To find a band gap of 2.85 eV within 0.10 eV among 13 crystals that contain manganese, we calculated the candidates one at a time with r2SCAN+rVV10 in the unnamed code. All geometries were relaxed with PBEsol first, and the values here were calculated on those.

The table below gives the known mean atomic mass of each candidate.

```
candidate          mean atomic mass (u)
Na6MnCl8 (Fm-3m)                   31.8
MnFe4Pd5 (P2/m)                    81.0
MgMnGe (P4/nmm)                    50.6
MnFe3CoNi3 (Pmm2)                  57.2
Li2MnCl4 (Cmmm)                    30.1
MnZn2S3 (I-4m2)                    47.0
MnCoC2O6 (R-3)                     23.4
MnNiC2O6 (R-3)                     23.4
MnFe6Co (Amm2)                     56.1
TiVMnFeO6 (R3)                     30.6
MnSe2 (Pa-3)                       71.0
Mg2MnS3 (I-4m2)                    33.3
Lu2Mn2O7 (Fd-3m)                   52.0
```

Since earlier results for crystals that contain manganese show a higher mean atomic mass mostly going with a smaller band gap, the search follows that pattern when choosing candidates. First up is MnSe2. Its band gap comes out at 0.00 eV. The result is below the target, so the next candidate should have a lower mean atomic mass. Mg2MnS3, with 33.3 u, comes out at 2.86 eV. That matches the target of 2.85 eV, so the search ends here.